Matching a wanted band gap within a set of crystals that contain selenium

Here we have 13 crystals that contain selenium. We want one whose band gap is 3.250 eV, give or take 0.100 eV. The runs use HSE06@PBE in GPAW, one candidate at a time. Before these calculations, all structures had been relaxed with PBEsol. Each candidate's mean atomic mass is known in advance. It is listed below.

```json
[
  {"candidate": "Ge3PbSe4 (Cm)", "mean atomic mass (u)": 92.62},
  {"candidate": "Na8SeS3 (Pm-3m)", "mean atomic mass (u)": 29.92},
  {"candidate": "SnPb3Te2Se2 (C2/m)", "mean atomic mass (u)": 144.18},
  {"candidate": "NaLiBi2Se4 (P4mm)", "mean atomic mass (u)": 95.47},
  {"candidate": "NaNbSe2 (P6_3/mmc)", "mean atomic mass (u)": 68.46},
  {"candidate": "Zn3PbTe2Se2 (Cm)", "mean atomic mass (u)": 102.06},
  {"candidate": "Zn4SeS3 (P3m1)", "mean atomic mass (u)": 54.58},
  {"candidate": "Zn4TeSe2S (P3m1)", "mean atomic mass (u)": 72.39},
  {"candidate": "Ca2SeS (P4/mmm)", "mean atomic mass (u)": 47.80},
  {"candidate": "Cd2HgSe2S (Imm2)", "mean atomic mass (u)": 102.57},
  {"candidate": "AlAgSeS (P-4)", "mean atomic mass (u)": 61.47},
  {"candidate": "MgCdSe2 (P-4m2)", "mean atomic mass (u)": 73.66},
  {"candidate": "Zn6Te4SeS (C2)", "mean atomic mass (u)": 84.48}
]
```

We choose the next candidate with a rule from earlier results. For crystals that contain selenium, the band gap is mostly smaller when the mean atomic mass is higher. We begin with SnPb3Te2Se2 and obtain 0.498 eV. The value is below the target. Next comes NaNbSe2, whose mean atomic mass is lower at 68.46 u. The result is 0.839 eV. The result is too low. A crystal with a lower mean atomic mass should help. We choose Na8SeS3, at 29.92 u, and get 3.332 eV. With this crystal the search is complete.